### Screening crystals of space group I-4 for a target band gap

Using r2SCAN in VASP, we look for a crystal with a band gap of 2.811 eV, within 0.200 eV, among 16 crystals of space group I-4. The candidates are calculated one by one.

Earlier calculations give the volume per atom of each candidate, listed in the table below.

| candidate | volume per atom (Å³) |
|---|---|
| In2CdSe4 | 29.4 |
| BPS4 | 19.1 |
| Tl2HgTe4 | 37.1 |
| BeCdSnPbAs4 | 25.8 |
| AlPO4 | 15.4 |
| CaGa2Se4 | 26.7 |
| BaSrCaWO6 | 14.4 |
| AgSiBO4 | 11.2 |
| Zn2SiSnP4 | 20.7 |
| In2CdTe4 | 36.4 |
| LaScTa2O8 | 12.5 |
| TiSnSe4 | 30.4 |
| ZnAu2GeTe4 | 29.9 |
| AlInAg2Te4 | 32.3 |
| BaWMoPbO8 | 15.9 |
| CuAgHgSiSe4 | 24.1 |

For crystals of space group I-4, a larger volume per atom mostly goes with a smaller band gap, according to earlier results. This helps us decide which candidate to try.

We start with LaScTa2O8. Its band gap is 4.294 eV.

We need a lower result, which points to a larger volume per atom. BPS4, with 19.1 Å³, gives 2.857 eV.

This is within the tolerance, so this crystal is the one we were looking for.